Among 11 single layers that contain oxygen, one with an ionisation energy of 1.94 eV, within 0.30 eV, is sought. Candidates are calculated one at a time with PBEsol in Quantum ESPRESSO 7.5. Earlier calculations give the following values of mean nearest-neighbour distance for the candidates:

```
candidate	mean nearest-neighbour distance (Å)
BiClO	2.55
Bi2S2O	2.39
Rb2O	2.72
V2NiO6	1.72
PdSeO3	1.78
ZrMo2O8	1.78
K2O	2.60
TiGeO3	1.92
Tl2O	2.52
SnO2	2.10
Zn2In2O5	2.12
```

The choice is guided by earlier results for single layers that contain oxygen: where the mean nearest-neighbour distance is larger, the ionisation energy is mostly lower. For Bi2S2O, the first candidate, the ionisation energy is 5.32 eV. This is too high, so a crystal with a larger mean nearest-neighbour distance comes next: Rb2O, with 2.72 Å. It gives 1.53 eV. A straight line through the last two points calls for a mean nearest-neighbour distance of about 2.68 Å. K2O, whose mean nearest-neighbour distance is 2.60 Å, comes nearest and gives 1.73 eV. The target of 1.94 eV is met by K2O, with 1.73 eV, after three runs.